Which of 13 crystals that contain indium has a density of states near the Fermi level of 0.39 states/eV per atom, within 0.04 states/eV per atom? The density of states near the Fermi level is calculated with PBE in ABINIT 10.8.3, one candidate at a time. These calculations start from structures relaxed with PBEsol. For every candidate, the mean atomic mass is already known:

| candidate | structure | mean atomic mass (u) |
|---|---|---|
| InBi | CsCl type | 161.9 |
| Ca3In | Fm-3m | 58.8 |
| InBAsP | P3m1 | 57.9 |
| BaIn | CsCl type | 126.1 |
| InBi | NiAs type | 161.9 |
| AlIn2AsN2 | P3m1 | 59.9 |
| LiInAg2 | Heusler | 84.4 |
| MnInH3 | R3m | 34.6 |
| Zr4AlIn | P-6m2 | 84.4 |
| In2O | Pn-3m | 81.9 |
| Ga3InAsN3 | P3m1 | 55.1 |
| ZrIn | CsCl type | 103.0 |
| InBSbAs | P3m1 | 80.6 |

Earlier results for crystals that contain indium show a pattern. Those with a higher mean atomic mass mostly have a higher density of states near the Fermi level. That helps steer the search.

The first candidate is InBi (CsCl type). Its density of states near the Fermi level comes out at 0.59 states/eV per atom. The result is too high. The next pick is BaIn, with a lower mean atomic mass of 126.1 u. It returns 0.83 states/eV per atom. Against expectation, the result for BaIn drifts away from the target. So the mean atomic mass is only part of the picture. The search carries on. Since the value is too high, InBSbAs is tried next, having a lower mean atomic mass of 80.6 u. It yields 0.41 states/eV per atom. This crystal is the one the search was looking for.